Setting the volume per atom of NaLuO2 (I4_1/amd) by biaxial strain in the (001) plane

For NaLuO2 (I4_1/amd), the biaxial strain in the (001) plane is varied until the volume per atom equals 13.10 Å³ within 0.02 Å³. Each run is an optB88-vdW calculation in SIESTA 5.4.2. The accessible settings are limited to 0, +0.75, +1.5 and +2.25 %.

Run 1 at 0 %: 12.99 Å³. Value so far: too low. Known behaviour: stretching a crystal usually gives it more volume. Next setting: +1.5 %, result 13.21 Å³. A straight line through the last two runs reaches the target at about +0.75 %. The nearest available setting is +0.75 %, which gives 13.09 Å³. The target of 13.10 Å³ is met within tolerance, and the search stops here.

The following table records each run described above, in the order performed.

| strain (%) | volume per atom (Å³) |
|---|---|
| 0 | 12.99 |
| 1.5 | 13.21 |
| 0.75 | 13.09 |